At what pressure does the band gap of BeTe (zinc blende) come to 2.68 eV, give or take 0.01 eV? This search answers the question with G0W0@LDA calculations run in ABINIT. The crystal structures used here had been relaxed beforehand with PBEsol. Runs are available at 0, 2, 4 and 6 GPa and at no other settings.

The search opens with a run at 0 GPa, which gives 2.76 eV.

With the first run at a limit of the range and its value too high, the remaining choices all lie on one side. The run at 4 GPa yields 2.61 eV.

Fitting a straight line through the last two runs, we expect the target near 2.1 GPa. The closest setting available is 2 GPa, and there the result is 2.68 eV.

That is within the tolerance, and the search stops here, after three runs in total.